Among 10 crystals of space group Cm, we look for one with a band gap of 1.1 eV within 0.1 eV. vdW-DF-cx calculations in SIESTA 5.4.2 handle one candidate after the other.

The table below lists the mean atomic mass of each candidate, which is already known.

| candidate | mean atomic mass (u) |
|---|---|
| Mg2ZnHgTe4 | 103 |
| ZnPbS2 | 84 |
| AlGa2As2P | 58 |
| TaWMoP3 | 92 |
| TaNbWP3 | 92 |
| GaAlSb2 | 85 |
| GaAlP2 | 40 |
| GaAlAs2 | 62 |
| Lu2NbAlO7 | 53 |
| GaAlN2 | 31 |

The search draws on a trend from earlier results: crystals of space group Cm with a higher mean atomic mass mostly have a smaller band gap.

1. For GaAlAs2, the first candidate, the calculation yields 0.9 eV.
2. Since the value is too low, we move to a lower mean atomic mass and calculate Lu2NbAlO7 (53 u), which yields 4.0 eV.
3. A linear estimate through the last two results gives a mean atomic mass of about 61 u for the target. AlGa2As2P, at 58 u, comes closest among those left and yields 1.2 eV.

With this result inside the tolerance, the search is complete.